The aim is to identify, among 16 crystals of space group P4/mmm, a crystal with a density within 0.40 g/cm³ of 13.38 g/cm³. The density is obtained with PBE in VASP 6.6.1 for a single candidate at a time.

As a guide, the table below gives the mean atomic mass, which is known for every candidate:

\begin{tabular}{lr}
\hline
candidate & mean atomic mass (u) \\
\hline
In5PtCl & 115 \\
WMoGe4 & 95 \\
LiRhH2C & 25 \\
Tl2Sn2H5 & 72 \\
PdRuGe3 & 85 \\
Ag3Os & 128 \\
Sc3B2Sb & 46 \\
EuSiF & 66 \\
Ge3SnTe4 & 106 \\
PtAs & 135 \\
Ta5O & 153 \\
La2O & 98 \\
LaNb2O2 & 71 \\
Be3S5 & 23 \\
Zr3PdSe4 & 87 \\
AlGaN & 37 \\
\hline
\end{tabular}

The choice follows a trend seen in earlier results for crystals of space group P4/mmm, in which a higher mean atomic mass mostly goes with a higher density. The first calculation concerns Ta5O, and the result is 15.80 g/cm³. Since the value is too high, Ag3Os is calculated next, its mean atomic mass (128 u) being lower. The result is 12.75 g/cm³. A straight line through the last two results places the target at a mean atomic mass of about 133 u. Of the remaining candidates, PtAs comes nearest (135 u), and it gives 13.41 g/cm³. This crystal therefore meets the requirement, and the search ends.